The strain normal to the plane of MgZnSiO4 (Imma) as a function of biaxial strain in the (001) plane

Calculations with MACE-MPA-0 in MACE are used to find the biaxial strain in the (001) plane at which the strain normal to the plane of MgZnSiO4 (Imma) comes to -0.94 %, to within 0.20 %. Calculations are available only at -1.6, -0.8, +0.8 and +1.6 %.

The first run, at -0.8 %, gives 0.85 %. A crystal that is stretched in a plane usually gets thinner across it, as is known. As the value so far is too high, the search continues with +0.8 %, which produces -0.85 %. This satisfies the tolerance. The search therefore ends, having required two runs in total.